# Tuning the density of CoSbS (Pmn2_1) by biaxial strain in the (100) plane

The question considered here is the biaxial strain in the (100) plane at which CoSbS (Pmn2_1) attains a density of 7.44 g/cm³, with a tolerance of 0.01 g/cm³. Calculations with PBEsol, carried out in VASP, are used to answer it. Calculations are available only at -3, -2, -1 and 0 %.

Starting at −1 %, the calculation gives 7.25 g/cm³. Because stretching a crystal usually lowers its density, a value that is too low points to −2 % as the next setting. This run gives 7.35 g/cm³. On a linear estimate from the last two points, the target would be met at about −2.9 %. A run at −3 %, the nearest setting available, gives 7.44 g/cm³. This lies within the tolerance, and no further runs are required.